## Which biaxial strain in its plane gives Sb2TeSe2 (single layer) the wanted film height

For Sb2TeSe2 (single layer), the biaxial strain in its plane is varied until the film height comes within 0.020 Å of 7.146 Å. All runs use r2SCAN in VASP 6.6.1. Only -3, -1.5, 0, +1.5 and +3 % can be used as settings.

The search starts at −3 %. The result there is 7.343 Å. The search began at the end of the range. That first value was too high. So the remaining settings all lie on one side. Next comes 0 %, which gives 7.144 Å. That is within the allowed distance from 7.146 Å. The search is complete.